Finding a crystal with a wanted minimum direct gap among crystals of space group P-3m1

Using the unnamed code with HSE06, the minimum direct gap is calculated for one candidate at a time, to find which of 9 crystals of space group P-3m1 has a value of 4.7 eV, within 0.2 eV. The crystal structures used here had been relaxed beforehand with a different method, PBE.

The mean atomic mass of each candidate is already known and is listed in the table below.

| candidate | mean atomic mass (u) |
|---|---|
| Cs2TlPb3I9 | 149 |
| ScGaCu2O4 | 38 |
| ScAlCu2O4 | 33 |
| Rb2PtF6 | 53 |
| Cs2RbPb3I9 | 141 |
| Pb3Te2S | 151 |
| ScAl2InO6 | 31 |
| Rb2SnF6 | 45 |
| YScAl2O6 | 28 |

Earlier results for crystals of space group P-3m1 show that those with a higher mean atomic mass mostly have a lower value of the minimum direct gap. This was used to guide the choice of candidates. The first calculation is for Rb2SnF6 and gives 7.5 eV. The result lies above the target, so Cs2RbPb3I9 is tried next, as its mean atomic mass is higher (141 u). It gives 2.0 eV. Since the result is below the target, a crystal with a lower mean atomic mass is chosen next. This is Rb2PtF6, whose mean atomic mass is 53 u, and it gives 4.8 eV. This result is close enough to the target of 4.7 eV, so the search ends with this crystal after three runs.